We want to find the pressure that brings the volume per atom of Ni3Cu3Sn2 (R-3m) to 12.179 Å³, give or take 0.070 Å³, using PET-OMat-S in UPET 0.3.1. Runs can be done at 0, 5, 10 and 20 GPa, but not at any setting in between or beyond.

The search begins at 5 GPa, with a result of 13.166 Å³.

The current result is too high. Given that pressure lowers the volume per atom, the setting 10 GPa is the sensible next step, and it yields 12.795 Å³.

Drawing a straight line through the last two points puts the target near 18.3 GPa, so we run at 20 GPa, the closest setting available, and get 12.201 Å³.

The run at 20 GPa gives 12.201 Å³, which meets the target, so we stop after three runs.

The runs discussed so far are summarised below in the order they were done.

| pressure (GPa) | volume per atom (Å³) |
|---|---|
| 5 | 13.166 |
| 10 | 12.795 |
| 20 | 12.201 |